At which strain along [0001] under uniaxial stress does the volume per atom of AlCoCu2 (P-3m1) come to 12.71 Å³, within 0.01 Å³? This was determined from EAM calculations performed in LAMMPS. Runs are available at -0.75, 0, +0.75 and +1.5 % and at no other settings.

The search started at +0.75 %, where the value obtained was 12.65 Å³. The next setting, +1.5 %, was selected on physical grounds: the value so far was too low, and stretching a crystal usually gives it more volume. This run gave 12.71 Å³. With this value inside the tolerance, the search was concluded.